Matching a prescribed minimum direct gap within crystals of four elements

Among 9 crystals of four elements, one with a minimum direct gap of 2.3 eV within 0.2 eV is sought. Candidates are calculated one after another using HISS in the unnamed plane-wave code. The table below lists the volume per atom of each candidate, taken from earlier calculations.

| candidate | structure | volume per atom (Å³) |
|---|---|---|
| MgBePb2As4 | I-4 | 25.56 |
| TiMnIrGe | F-43m | 13.11 |
| Zr2SiGeO8 | I-4m2 | 11.18 |
| HfMnIrGe | F-43m | 14.53 |
| MgGaInO4 | R3m | 11.39 |
| Ti2SiGeO8 | I-4m2 | 9.83 |
| Ca6SiGeO2 | P4/mmm | 20.78 |
| ZrMnIrGe | F-43m | 14.72 |
| Zn2AlAgTe4 | I-42m | 29.48 |

Earlier calculations on crystals of four elements indicate that volume per atom and minimum direct gap mostly move in opposite directions: a larger volume per atom usually accompanies a smaller minimum direct gap. The candidates are chosen accordingly. Calculated first, MgBePb2As4 has a minimum direct gap of 0.7 eV. As the result falls short of the target, the next candidate has a smaller volume per atom. This is Ca6SiGeO2, at 20.78 Å³, which gives 0.7 eV. Since the result is too low, ZrMnIrGe is chosen next for its smaller volume per atom (14.72 Å³). Its calculation yields 2.2 eV. With its result inside the tolerance, this crystal is the one sought, and no further candidates are examined.